## Tuning the maximum zone-centre phonon frequency without LO shift of SiGe (P6_3mc) through the biaxial strain in the (10-10) plane

The aim of this part of the work was to locate the biaxial strain in the (10-10) plane for which the maximum zone-centre phonon frequency without LO shift of SiGe (P6_3mc) equals 411.11 cm⁻¹ within a tolerance of 0.80 cm⁻¹. The calculations were carried out with PBEsol in GPAW 26.7.0. Since runs are possible only at -0.5, 0, +0.5 and +1 %, the answer is restricted to these values.

The first calculation, at 0 %, gives 409.05 cm⁻¹. The value is below the target, but a single point cannot reveal which way to move, so a further calculation at −0.5 % was performed. It gives 412.91 cm⁻¹. The search ended without a suitable setting. The results for the neighbouring settings −0.5 % and 0 % bracket the target of 411.11 cm⁻¹, but neither lies within the tolerance. The closer of the two is −0.5 %, at 412.91 cm⁻¹, and linear interpolation between them places the target at about −0.27 %.